Determination of the biaxial strain in the (100) plane at which ZrHf3Se3S5 (Cm) reaches a specified mean nearest-neighbour distance

The question addressed here is what biaxial strain in the (100) plane gives ZrHf3Se3S5 (Cm) a mean nearest-neighbour distance of 2.5795 Å, within 0.0008 Å. It is answered by a sequence of r2SCAN+D3(BJ) calculations in the unnamed code. Calculations are available only at the following settings: -1, -0.5, 0, +0.5 and +1 %.

The search begins at 0 %, where the result is 2.5734 Å. So far the result is too low. It is known that stretching a crystal usually moves its atoms apart. The search therefore moves to +0.5 %, which yields 2.5773 Å. A linear estimate based on the last two results places the target near +0.78 %. The closest setting that can be used is +1 %, and it yields 2.5814 Å. The target of 2.5795 Å is not reached within the tolerance at any available setting. It falls between the values obtained at +0.5 % and +1 %, which are neighbours in the list of settings. The setting +1 % gives the nearest value, 2.5814 Å, and linear interpolation suggests about +0.77 % for the target.